We ask at which biaxial strain in the (0001) plane the density of Cr2AlC (P6_3/mmc) reaches 5.677 g/cm³, within 0.009 g/cm³, and answer with PBEsol calculations in VASP 6.6.1. The answer has to come from a fixed set of settings, because runs are possible only at -2.25, -1.5, -0.75 and 0 %.

Our first setting is 0 %. It gives 5.502 g/cm³.

The value so far is too low. Since stretching a crystal usually lowers its density, we move to −0.75 %, which gives 5.560 g/cm³.

A straight line through the last two runs reaches the target at about −2.26 %. The nearest available setting is −2.25 %, which gives 5.678 g/cm³.

With this value inside the tolerance, the search is complete after three runs.